## Which thickness of a hydrogen-capped film with (110) faces puts the ionisation energy of SnC (zinc blende) where we want it

We want the thickness of a hydrogen-capped film with (110) faces at which SnC (zinc blende) has an ionisation energy of 4.943 eV, give or take 0.030 eV. The runs below use HSE06@PBE in GPAW. The crystal structures were relaxed beforehand with PBEsol, not with the method used for these values. The settings available are 3.6, 5.3, 7.1 and 8.9 Å. No other values can be run.

I started at 3.6 Å, which gives 5.490 eV. Too high on the first try, and that try was already at one end of the range. So the remaining candidates all lie on one side, and the next run uses 5.3 Å, giving 5.154 eV. The direction was right, but the change was too small. Going further, to 8.9 Å, gives 4.953 eV. The result is within the tolerance around the target, which ends the search after three runs.